**Locating a required electron affinity among films that contain indium**

Among 10 films that contain indium, we seek an electron affinity of 5.296 eV, within 0.070 eV. Each trial is one LDA calculation in CP2K 2026.2.

Below, band gap for each candidate, taken from earlier calculations.

```
candidate         crystal structure                     film  band gap (eV)
AlIn3As4(010)                    Cm                   10.5 Å          0.780
In2SbAs(110)                  I-42d                   11.2 Å          0.602
GaInSbN(11-20)                  R3m                    3.9 Å          1.482
Al3In2N5(001)                     –  10 Å, In at the surface          0.508
AlGa2In2As5(010)                 Cm                    4.1 Å          1.564
In3SbAsP(100)                  Imm2                    8.6 Å          0.606
Al5InO9(0001)                     –  13 Å, In at the surface          2.225
InN(10-10)                 wurtzite                   12.2 Å          0.222
GaInP2(11-20)                   R3m                    4.0 Å          0.553
Al3InBAs5(11-20)                R3m                    3.9 Å          1.439
```

Use the trend found earlier for films that contain indium: a larger band gap mostly means a smaller electron affinity. First, AlGa2In2As5(010). Its electron affinity comes out as 3.738 eV. The result is below the target, so we move to a smaller band gap and take Al3In2N5(001), at 0.508 eV. Result: 1.810 eV. The result for Al3In2N5(001) moved away from the target, against the rule of thumb, so band gap is not all that counts. The search goes on. Since the value is too low, InN(10-10) follows, its band gap being smaller at 0.222 eV. It yields 5.249 eV. This is the crystal sought, found after three runs.